Among 16 crystals of space group R-3m, one with a band gap of 1.6 eV, within 0.1 eV, is sought. Candidates are calculated one at a time with SCAN in VASP.

For each candidate, the mean nearest-neighbour distance from earlier calculations is as follows.

| candidate | mean nearest-neighbour distance (Å) |
|---|---|
| Li2MgMnPd4 | 2.608 |
| CaCN2 | 1.533 |
| YInN2 | 2.383 |
| Ti5C2N3 | 2.126 |
| Ti2InFe4As | 2.428 |
| LiLaO2 | 1.945 |
| InBi | 3.448 |
| TaW4 | 2.720 |
| Al4C3 | 1.958 |
| InCuO2 | 1.918 |
| AlCuO2 | 1.870 |
| K4ZnP2 | 2.819 |
| IrRu | 2.643 |
| LaIr3 | 2.702 |
| Hf5C2N3 | 2.255 |
| Hf2InFe4As | 2.513 |

Earlier results for crystals of space group R-3m show that a larger mean nearest-neighbour distance mostly goes with a smaller band gap. This guides the choice among the candidates.

First candidate: IrRu, giving 0.0 eV. Too low. Next is Al4C3, whose mean nearest-neighbour distance is smaller at 1.958 Å, giving 1.6 eV. This crystal meets the target 1.6 eV within the tolerance and ends the search after two runs.